**Searching among films with (100) faces for a set value of ionisation energy**

This search covers 13 films with (100) faces. The target is an ionisation energy of 6.59 eV, within 0.10 eV. PBEsol calculations in GPAW 26.7.0 are run for one candidate at a time.

For each candidate, the mean nearest-neighbour distance is already available from earlier calculations. These values are collected in the following table.

| candidate | crystal structure | film | mean nearest-neighbour distance (Å) |
|---|---|---|---|
| CoNiCuRu(100) | I-4m2 | 3.6 Å | 2.33 |
| Ga2InAs3(100) | Imm2 | 10.2 Å | 2.48 |
| LaTaSi2O8(100) | I-4m2 | 6.9 Å | 1.74 |
| ZrO2(100) | Pca2_1 | 10.5 Å | 2.02 |
| GaIn2Sb3(100) | Imm2 | 4.5 Å | 2.67 |
| SrTiO3(100) | I4/mcm | 11.0 Å | 1.99 |
| Ta2ZnO6(100) | P4_2/mnm | 4.7 Å | 1.87 |
| Cd2SeS(100) | Pmn2_1 | 8.4 Å | 2.50 |
| Pb5Te2Se3(100) | C2/m | 19.1 Å | 2.96 |
| SnO2(100) | I4/m | 5.3 Å | 2.03 |
| NaNO2(100) | Imm2 | 7.1 Å | 1.54 |
| GeO2(100) | P4_12_12 | 7.4 Å | 1.76 |
| Ga2SeS(100) | Pmn2_1 | 3.7 Å | 2.36 |

For films with (100) faces, earlier results link the mean nearest-neighbour distance and the ionisation energy. Where the mean nearest-neighbour distance is larger, the ionisation energy is mostly lower. This guides the selection. First, GeO2(100) is calculated. The result is 7.55 eV. The target is lower than this result. A candidate with a larger mean nearest-neighbour distance is therefore chosen. SnO2(100), at 2.03 Å, gives 6.91 eV. This is too high. A crystal with a larger mean nearest-neighbour distance is next: CoNiCuRu(100), with 2.33 Å. It gives 4.85 eV. After three runs, the screening stops without a suitable crystal. The wanted mean nearest-neighbour distance should lie between 2.03 Å and 2.33 Å, given the results and the rule that guided the search. No candidate left to try falls inside this window. The nearest value came from SnO2(100), with 6.91 eV.